### Finding the share of Si replaced by W that gives SiO2 (rutile) a desired volume per atom

We want to find the share of Si replaced by W at which SiO2 (rutile) has a volume per atom of 9.70 Å³, to within 0.10 Å³, using SOGGA calculations in VASP. Calculations are available only at the following settings: 0, 25, 50, 75 and 100 %.

At 50 %, the first run gives 9.38 Å³. The value is too low, and the direction to move is not yet known, so a second run follows at 25 %. It yields 8.73 Å³.

Going in the opposite direction, to 75 %, gives 10.10 Å³, since the last step had led away from the target. Between 50 % and 75 % the result passes through 9.70 Å³, but no available setting lies close enough to it. The best we can offer is 50 %, which gives 9.38 Å³. If the results change linearly between the two settings, the target would be met at about 61 %.